# Finding the biaxial strain in the (001) plane that gives NaMnF4 (P2_1/c) a chosen volume per atom

The goal here is to find the biaxial strain in the (001) plane at which NaMnF4 (P2_1/c) has a volume per atom of 13.90 Å³, within 0.03 Å³. We answer this with PET-OMat-S, using UPET 0.3.1. You may choose only among 0, +1, +2 and +3 %, since no other settings can be run.

As a starting point, we take +1 %. The result is 13.79 Å³.

To correct a value that is too low, we use the fact that stretching a crystal usually gives it more volume. This leads to +3 %, and the run gives 14.14 Å³.

A linear estimate from the last two runs puts the target near +1.6 %. The nearest setting we can use is +2 %. It gives 13.96 Å³.

Here the search stops without success. The results for the neighbouring settings +1 % and +2 % fall on opposite sides of 13.90 Å³, and both miss the tolerance. The closer one is +2 %, at 13.96 Å³. A straight-line estimate between them gives about +1.6 %.

For reference, the following table collects every run from this section in the order they were made.

```
strain (%)	volume per atom (Å³)
1	13.79
3	14.14
2	13.96
```